Among 9 crystals that contain potassium, I searched for one with a minimum direct gap of 2.7 eV, within 0.1 eV. The calculations used LDA in VASP, one candidate per run. The structures were not relaxed with the method used here. That step was done with PBE.

Each candidate's mean atomic mass is already available. I list them below.

| candidate | mean atomic mass (u) |
|---|---|
| K4TaSbO6 (P3) | 46 |
| KInTe2 (I4/mcm) | 102 |
| K2TaSbO6 (P4/mmm) | 48 |
| KCaCO3F (P-6m2) | 23 |
| KAlMo2O8 (P-3m1) | 32 |
| K2MgF4 (I4/mmm) | 25 |
| KAu2Br3 (Cmcm) | 112 |
| K4VSbO6 (P3) | 35 |
| KBiTe2 (R-3m) | 126 |

Earlier results for crystals that contain potassium show that those with a higher mean atomic mass mostly have a smaller minimum direct gap. I used that to choose among the candidates.

The first candidate is KAlMo2O8. Its minimum direct gap comes out as 4.0 eV. That is too high. So the next candidate has a higher mean atomic mass: K2TaSbO6, at 48 u. It gives 1.0 eV. The linear estimate from the last two results points to a mean atomic mass near 39 u. The closest remaining candidate is K4VSbO6, with 35 u. Its result is 1.7 eV. The short answer is that the search found nothing. In total it took three runs. Based on what we computed and on the search rule, the mean atomic mass we need lies between 32 u and 35 u. I went through the candidates we had not tried yet. None of them has a mean atomic mass in that range. The best we got was 1.7 eV, for K4VSbO6.